This section determines the biaxial strain in the (001) plane for which YSc6InN8 (Cmmm) attains a minimum direct gap of 0.287 eV, to within 0.010 eV, using vdW-DF-cx calculations in SIESTA. Runs can be carried out only at 0, +1.5, +3 and +4.5 %, so the answer has to be found among these settings.

The search begins at +3 %, where the result is 0.324 eV. The value lies above the target. Since one run alone does not indicate the direction to take, a second calculation is done at 0 %, which gives 0.390 eV. The last two runs define a straight line that crosses the target at about +4.7 %. Of the available settings, +4.5 % is closest, and it yields 0.263 eV. No available setting meets the target. The neighbouring settings +3 % and +4.5 % give results on either side of 0.287 eV, but both lie outside the tolerance. Of the two, +4.5 % comes closer, with 0.263 eV, and a linear interpolation between them places the target at about +3.9 %.